# Finding the thickness of a film with (10-10) faces that gives CdS (wurtzite) its target minimum direct gap

Goal: find the thickness of a film with (10-10) faces at which the minimum direct gap of CdS (wurtzite) reaches 2.219 eV, within 0.030 eV. We run HSE06@PBE calculations in GPAW 26.7.0. The structures come from an earlier relaxation with PBE, a different method from the one used here. The setup allows runs at 3.6, 7.3, 10.9 and 14.6 Å and at no other settings.

At 3.6 Å the calculation returns 2.875 eV. The value from the first run, at an end of the range, is too high. The search therefore continues on the remaining side with 10.9 Å, and the result is 2.295 eV. The value moves toward the target but does not reach it, so we go further to 14.6 Å: 2.201 eV. Done after three runs: 14.6 Å yields 2.201 eV, close enough to 2.219 eV.